Which biaxial strain in the (001) plane gives NaGdO2 (I4_1/amd) a minimum optical phonon frequency of 93.9 cm⁻¹, within 0.9 cm⁻¹? This is determined with PET-OMat-S in UPET 0.3.1. The available settings are limited to 0, +1, +2 and +3 %.

At 0 % the result is 81.5 cm⁻¹. The result of the first run, made at an end of the range, is too low. Only settings on one side are left, and +2 % comes next, giving 94.1 cm⁻¹. That is close enough to the target, so the search stops here. Exactly 93.9 cm⁻¹ lies at about +1.97 %, by interpolation between runs.